At which pressure does the density of LaLuMgO4 (I4mm) reach 7.705 g/cm³, within 0.020 g/cm³? We answer this with MACE-MPA-0 calculations in MACE. Runs can be performed at 0, 1.5, 3, 4.5 and 6 GPa, but not at any intermediate setting.

At 0 GPa, the first result is 7.495 g/cm³. So far the value is too low. We know that pressure raises the density, so the search continues with 1.5 GPa and obtains 7.579 g/cm³.

Going further in the same direction, to 3 GPa, yields 7.660 g/cm³. A linear estimate from the last two results points to about 3.8 GPa, so we run at 4.5 GPa and obtain 7.737 g/cm³. We close the search with 4.5 GPa as the best setting, at 7.737 g/cm³, though it is outside the tolerance. The target of 7.705 g/cm³ lies between the results for the neighbours 3 GPa and 4.5 GPa, and a straight line between them meets it at about 3.9 GPa.

Below is a summary of every run so far, listed in the order they were done.

| pressure (GPa) | density (g/cm³) |
|---|---|
| 0 | 7.495 |
| 1.5 | 7.579 |
| 3 | 7.660 |
| 4.5 | 7.737 |